**Pressure as a control on the lattice parameter a of Sc2AlInN4 (Pmmm)**

At which pressure does the lattice parameter a of Sc2AlInN4 (Pmmm) reach 3.06 Å, within 0.01 Å? I answer this question with calculations using PBEsol in VASP. The available data are limited to the settings 0, 5, 10, 15 and 20 GPa.

The first run, at 0 GPa, gives 3.10 Å. The search has so far produced a value that is too high. As pressure usually shortens the lattice parameters, the setting to try next is 10 GPa. Its result is 3.06 Å. The result falls within the tolerance, and two runs were enough to reach it.